### Picking one crystal from crystals of space group P3m1 by its density of states near the Fermi level

Target: a density of states near the Fermi level of 0.456 states/eV per atom, within 0.010 states/eV per atom, among 11 crystals of space group P3m1. Calculations run one candidate at a time, with MS2 in GPAW. The crystal structures had been relaxed with rev-vdW-DF2 before these calculations.

Candidates with their known mean atomic mass:

| candidate | mean atomic mass (u) |
|---|---|
| NbWSe2S2 | 83.13 |
| Si3Ge2Sn2C3 | 50.30 |
| Si2GeSnC2 | 45.26 |
| InBAsN | 53.64 |
| TaWTe2Se2 | 129.66 |
| ReWTe3Se | 138.64 |
| VWSe2S2 | 76.14 |
| InGe2SbTe5 | 113.32 |
| TaSi2C3 | 45.53 |
| B2TeC | 40.31 |
| GeSnPbC | 102.64 |

For crystals of space group P3m1, earlier calculations found a higher density of states near the Fermi level mostly where the mean atomic mass is higher. The next candidate is picked on that basis. The search begins with TaSi2C3, whose density of states near the Fermi level is 0.320 states/eV per atom. Since the value is too low, NbWSe2S2 is tried next for its higher mean atomic mass of 83.13 u. It gives 0.458 states/eV per atom. This is the crystal sought, and the search ends.